### Searching crystals of space group R3m for a wanted minimum direct gap

Take 13 crystals of space group R3m. We look for a minimum direct gap of 3.322 eV, with a tolerance of 0.100 eV. We calculate one crystal after another with vdW-DF-cx in SIESTA.

From earlier calculations, we already know the volume per atom of each candidate. Here they are.

```
candidate  volume per atom (Å³)
NaScH2F2                   11.9
KNO3                       15.1
LiAgCl2                    23.9
MgZnTe2                    31.9
Mg2PCl                     25.8
BiSbS3                     24.9
Tl3AsS3                    26.0
Al4SbAs2P                  24.3
ScInN2                     15.1
MgCdSe2                    27.9
BN                          8.6
WTeS                       21.3
KBrO3                      16.4
```

Earlier results for crystals of space group R3m show a trend. Those with a larger volume per atom mostly have a smaller minimum direct gap. We use this to guide the choice.

We start with Tl3AsS3. The result is 0.670 eV.

Below target. We go to NaScH2F2, with its smaller volume per atom of 11.9 Å³, and get 3.359 eV.

This is close enough to 3.322 eV. So this crystal is the one we wanted.